## Finding the biaxial strain in the (001) plane that gives HfSnPb2O6 (P4/m) a chosen band gap

The band gap of HfSnPb2O6 (P4/m) is to be brought to 2.30 eV, within 0.01 eV, by choosing the biaxial strain in the (001) plane. PBEsol calculations in VASP 6.6.1 are used. Calculations are available only at -2.25, -1.5, -0.75 and 0 %.

The first run, at −1.5 %, gives 2.21 eV. The result is too low. A second run at 0 % shows the direction. It gives 2.30 eV. This is close enough to the target. The search took two runs in all.